## Crystals of space group P1: selecting by band gap

Target: a band gap of 2.584 eV, within 0.100 eV. Candidates: 15 crystals of space group P1. Method: PBE in ABINIT, one calculation at a time. We start from known values. Earlier calculations give the following formation energy for the candidates:

\begin{tabular}{lr}
\hline
candidate & formation energy (eV/atom) \\
\hline
Ga4In4As3P5 & -0.29 \\
Li2AsPSe4 & -0.54 \\
Al2CuAgSe2S2 & -0.69 \\
ScAlGaBP4 & -0.41 \\
ZrTi3O8 & -3.07 \\
CsRbSn4Br5Cl5 & -1.24 \\
Hf2TiGeO8 & -2.87 \\
TiSi2GeN4O2 & -1.38 \\
AlGaIn6P8 & -0.29 \\
Cs2NaLiSiO4 & -2.05 \\
Si2GeSn3O12 & -1.80 \\
AlGaIn8As4P6 & -0.27 \\
Y4Sc2AlInN8 & -1.34 \\
WO3 & -2.12 \\
Ga5Sb2AsP2 & -0.28 \\
\hline
\end{tabular}

Earlier results for crystals of space group P1 show a trend. Those with a higher formation energy mostly have a smaller band gap. This guides the choice.

First candidate: WO3, giving 2.877 eV.

Since the result is too high, the next candidate has a higher formation energy. This is Cs2NaLiSiO4, with −2.05 eV/atom. Its result: 3.284 eV.

For Cs2NaLiSiO4 the value went the wrong way. The rule of thumb failed here. The formation energy is not the only factor. The search continues. Since the result is too high, the next candidate has a higher formation energy. This is TiSi2GeN4O2, with −1.38 eV/atom. Its result: 2.612 eV.

This is the crystal that was sought.